For CuSnO2 (single layer), we look for the biaxial strain in its plane at which the maximum zone-centre phonon frequency without LO shift equals 514 cm⁻¹ to within 5 cm⁻¹. Each run uses PBEsol in VASP 6.6.1. Only the settings 0, +0.8, +1.6 and +2.4 % can be computed, and the search is restricted to them.

The search begins at 0 %, which gives 580 cm⁻¹. Run one was made at the edge of the available settings. Its value was too high, which leaves settings on one side only. Setting +1.6 % comes next and gives 527 cm⁻¹. Since the last step fell short, we go on to +2.4 %, which returns 502 cm⁻¹. The search ends without a match. Settings +1.6 % and +2.4 % are neighbours, and their results enclose 514 cm⁻¹, yet both fall outside the tolerance. Closest is +2.4 % at 502 cm⁻¹. Linear interpolation puts the target near +2.02 %.